**Which of the crystals of space group R-3m has the wanted Debye temperature**

Which of 14 crystals of space group R-3m has a Debye temperature of 183.1 K, within 10.0 K? The Debye temperature is calculated for one candidate at a time with SevenNet-l3i5 in SevenNet 0.13.0. Each candidate's mean atomic mass is already available, as listed here.

| candidate | mean atomic mass (u) |
|---|---|
| Sc3AlCu2O8 | 29.78 |
| CsBiF4 | 69.65 |
| RbBiF4 | 61.74 |
| Ir3Sn2S2 | 125.46 |
| NaSbO2 | 44.19 |
| Gd2TeSe | 130.27 |
| Al2AsP | 39.96 |
| KBiF4 | 54.01 |
| KYF4 | 34.00 |
| MgGeO2 | 32.23 |
| Na4LiF5 | 19.39 |
| Nb2CO | 53.46 |
| InFe6Si | 59.75 |
| Zr4TiO10 | 38.18 |

For crystals of space group R-3m, previous calculations show a trend: as the mean atomic mass rises, the Debye temperature mostly falls. A higher mean atomic mass therefore suggests a lower Debye temperature.

The calculation for KYF4, the first candidate, gives 365.0 K. The last value is too high. A higher mean atomic mass points to CsBiF4, at 69.65 u, which gives 203.3 K. Too high. The next candidate should have a higher mean atomic mass, so we take Ir3Sn2S2 (125.46 u). Its result is 223.5 K. For Ir3Sn2S2 the value went the wrong way, although the rule of thumb suggested otherwise. The mean atomic mass alone does not decide the outcome. To lower the result, we choose Gd2TeSe, whose mean atomic mass of 130.27 u is higher. The calculation gives 185.0 K. That settles the search: this crystal is the one wanted.